## Target substitution energy: a search through mercury-doped crystals

Calculations with MACE-MPA-0 in MACE were run on 10 mercury-doped crystals, one at a time, to find one whose substitution energy reached 1.25 eV within 0.20 eV. The change in volume per atom of each candidate was already known from earlier calculations:

\begin{tabular}{lrrr}
\hline
candidate & crystal structure & defect & change in volume (\%) \\
\hline
GaInCu2Se4 & I-4 & Hg-doped, cell of 32 atoms & 1.6 \\
Cu3AsSe4 & I-42m & Hg-doped, cell of 32 atoms & 3.1 \\
Ag2BiO3 & Pc & Hg-doped, cell of 24 atoms & 1.6 \\
Cu2ZnSnSe4 & I-42m & Hg-doped, cell of 32 atoms & 2.7 \\
Al2GaCo3 & P4/mmm & Hg-doped, cell of 24 atoms & 3.2 \\
Li2TaNbO6 & R3 & Hg-doped, cell of 40 atoms & 3.3 \\
GaInP2 & R3m & Hg-doped, cell of 32 atoms & -0.4 \\
BN & zinc blende & Hg-doped, cell of 54 atoms & 4.1 \\
GaCuSe2 & I-42d & Hg-doped, cell of 32 atoms & 2.5 \\
LaIn5Ir & P4/mmm & Hg-doped, cell of 28 atoms & -0.2 \\
\hline
\end{tabular}

For mercury-doped crystals, earlier results showed change in volume per atom and substitution energy rising together: where the change in volume per atom was larger, the substitution energy was mostly higher as well. The candidates were chosen accordingly. The first crystal calculated was Hg-doped BN, with a result of 11.84 eV. Since the value was too high, the next candidate needed a smaller change in volume per atom. Hg-doped GaInP2, at -0.4 %, was run and gave 0.73 eV. Linear estimate from the last two results: target at a change in volume per atom of about -0.2 %. Closest remaining candidate was Hg-doped LaIn5Ir (-0.2 %). Result: 0.24 eV. The result for Hg-doped LaIn5Ir moved away from the target, against the rule of thumb, so the change in volume per atom was not all that counted. The search went on. Since the value was too low, the next candidate needed a larger change in volume per atom. Hg-doped GaInCu2Se4, at 1.6 %, was run and gave 1.11 eV. Its result lay within the tolerance, so this was the crystal looked for. The search ended after four runs.